Using PBEsol in SIESTA, calculate the longitudinal speed of sound of 11 crystals that contain lanthanum one by one until one comes to 3.267 km/s within 0.090 km/s.

Volume per atom for each candidate, from earlier calculations:

| candidate | structure | volume per atom (Å³) |
|---|---|---|
| LaCN2F | Cmcm | 13.051 |
| LaSn3 | Cu3Au type | 27.041 |
| LaPb3 | Cu3Au type | 29.606 |
| La3AlC | Pm-3m | 27.500 |
| La3In | Cu3Au type | 31.393 |
| La3InB | Pm-3m | 29.184 |
| LaGe3 | Cu3Au type | 21.235 |
| La3InC | Pm-3m | 27.953 |
| LaZnSi | P6_3/mmc | 21.759 |
| La3Sn | Cu3Au type | 30.912 |
| La4Se3S | Pm-3m | 27.017 |

Within crystals that contain lanthanum, earlier results suggest that a larger volume per atom mostly means a lower longitudinal speed of sound. Candidates picked with that in mind.

Run 1: LaCN2F, with a longitudinal speed of sound of 5.745 km/s. The value is too high, so the next pick has a larger volume per atom. La3AlC, with 27.500 Å³, gives 4.440 km/s. That is above the target. Moved to a larger volume per atom with La3In, at 31.393 Å³. Result: 3.249 km/s. Match found: this is the crystal that was looked for. Search closed.